The target is a formation energy of -1.6697 eV/atom, with a tolerance of 0.0600 eV/atom. We compute candidates from 12 crystals that contain zinc one after the other, using PBE in CP2K.

The table below lists the mean nearest-neighbour distance of each candidate from earlier calculations.

```
candidate,mean nearest-neighbour distance (Å)
BaSr7Zn4S12 (Pm),2.5906
Zn2PbSe2S (P-3m1),2.7365
LuZnTlC2 (P-4m2),2.3736
ZnSn3S4 (R-3m),2.8160
ZnCuO2 (P4/mmm),2.1490
ZnPbTe2 (R-3m),3.0252
MgZnGe2O6 (R3),1.9314
Zn3CdSe4 (P-43m),2.5207
Mg2Zn3CdO6 (Cm),2.0234
Nb4Zn2Al6AgSi3 (Pmm2),2.6477
ZnCdSn2O4 (P4/mmm),2.4353
MnZnSO (P3m1),2.1163
```

For crystals that contain zinc, earlier results link a larger mean nearest-neighbour distance with a higher formation energy in most cases. The next choice relies on this.

We start with ZnPbTe2. The calculation gives -0.2692 eV/atom. To lower the result, we pick LuZnTlC2, whose mean nearest-neighbour distance is smaller at 2.3736 Å. The calculation gives 0.7901 eV/atom. Against the rule of thumb, LuZnTlC2 takes us further from the target, so the mean nearest-neighbour distance alone does not decide. The search goes on. Since the result is too high, we go to a smaller mean nearest-neighbour distance: MgZnGe2O6, at 1.9314 Å, gives -1.7517 eV/atom. A linear estimate from the last two results places the target near a mean nearest-neighbour distance of 1.9457 Å. We take Mg2Zn3CdO6, the closest remaining candidate at 2.0234 Å, and obtain -1.7011 eV/atom. The value meets the target of -1.6697 eV/atom within the tolerance, so this crystal is the one we want.